The task is to find, among 8 films that contain scandium, one with an electron affinity of 2.90 eV within 0.07 eV. The electron affinity is calculated with revTPSS in VASP, candidate by candidate. Before these calculations, all structures had been relaxed with PBE.

For each candidate, the band gap from earlier calculations is listed below.

```
candidate        crystal structure                     film  band gap (eV)
Sc2GaN3(10-10)               P-3m1                    8.2 Å           0.82
YSc2GaN4(110)                    –  10 Å, Ga at the surface           0.29
MgScGaO4(11-20)                R3m                    5.0 Å           3.13
YSc4N5(010)                   Immm                    6.9 Å           0.19
ScGaN2(010)                   Pmmn                    9.0 Å           1.61
LuScO3(001)                      –   12 Å, O at the surface           4.05
YSc2AlN4(110)                    –  10 Å, Al at the surface           0.44
YSc2In2N5(110)                I4mm                    9.4 Å           0.41
```

In earlier results for films that contain scandium, the electron affinity is mostly smaller where the band gap is larger. This is used to pick candidates. The first calculation, for YSc2GaN4(110), gives 4.42 eV. Above target. The next candidate, MgScGaO4(11-20), has a larger band gap of 3.13 eV and gives 2.50 eV. Below target. The next candidate, Sc2GaN3(10-10), has a smaller band gap of 0.82 eV and gives 3.37 eV. A straight line through the last two results puts the target at a band gap of about 2.07 eV. Of the remaining candidates, ScGaN2(010) comes nearest (1.61 eV) and gives 2.51 eV. The search has ended without a match. The results so far and the search rule put the wanted band gap between 0.82 eV and 1.61 eV, but no untried candidate falls in that range. The closest result came from ScGaN2(010), with 2.51 eV.